To identify which of 12 crystals of space group Pmmm has a maximum zone-centre phonon frequency without LO shift of 789 cm⁻¹, within 20 cm⁻¹, candidates are calculated singly with PET-OMat-S in UPET. Values of mean nearest-neighbour distance for all candidates are available from previous calculations:

| candidate | mean nearest-neighbour distance (Å) |
|---|---|
| TaRu2W | 2.75 |
| Zr2MnMoB8 | 2.00 |
| MnCoNiPd | 2.59 |
| Ti2HgSn | 2.98 |
| Hf2TiNbO8 | 2.04 |
| Mn2FePt | 2.39 |
| Zr2SiGeTe8 | 2.82 |
| TiTaAlRu | 2.71 |
| ZrHf2TiSi4 | 2.68 |
| HfV3O8 | 1.96 |
| HfTi2WO8 | 2.02 |
| Mg3PtTe2Se2 | 2.78 |

As a guide, earlier data on crystals of space group Pmmm show that the maximum zone-centre phonon frequency without LO shift is mostly lower for those whose mean nearest-neighbour distance is larger.

1. For Zr2SiGeTe8, the first candidate, the maximum zone-centre phonon frequency without LO shift comes out as 258 cm⁻¹.
2. Too low. Moving to a smaller mean nearest-neighbour distance, the next candidate is Hf2TiNbO8 (2.04 Å), with a result of 765 cm⁻¹.
3. A straight line through the last two results puts the target at a mean nearest-neighbour distance of about 2.00 Å. Of the remaining candidates, Zr2MnMoB8 comes nearest (2.00 Å) and gives 808 cm⁻¹.

The search ends here, since this crystal meets the target within the tolerance.